At which biaxial strain in the (0001) plane does the mean nearest-neighbour distance of AlGa2As3 (P3m1) reach 2.4673 Å, within 0.0008 Å? Calculations with PET-MAD-S 1.6 in UPET are used to answer this question. Calculations are available only at the following settings: -1.2, 0, +1.2 and +2.4 %.

The first run, at 0 %, gives 2.4562 Å.

It is well established that stretching a crystal usually moves its atoms apart. As the current result was too low, the setting +1.2 % was the sensible next choice, and it returned 2.4676 Å.

The result falls within the tolerance, which concludes the search.